### Adjustment of share of In replaced by Al for a prescribed mean nearest-neighbour distance of InN (zinc blende)

Calculations with PBEsol in GPAW were used to determine the share of In replaced by Al at which the mean nearest-neighbour distance of InN (zinc blende) reaches 1.8998 Å, within 0.0100 Å. No settings other than 0, 25, 50, 75 and 100 % were considered in the calculations.

The value obtained in the first run, at 0 %, is 2.1563 Å.

A value that was too high was obtained in the first run, which used one of the two extreme settings. The remaining candidates all lay on one side, and 25 % was taken next. The result was 2.0081 Å.

A straight line through the last two runs reaches the target at about 43 %. The nearest available setting is 50 %, which gives 1.9770 Å.

The direction of the last step was correct, but the step was too small. A run at 75 %, further in the same direction, gives 1.9417 Å.

The last step went the right way but not far enough, so 100 %, further on, is taken next. It gives 1.8999 Å.

The deviation from the target is within the tolerance. The search was therefore closed.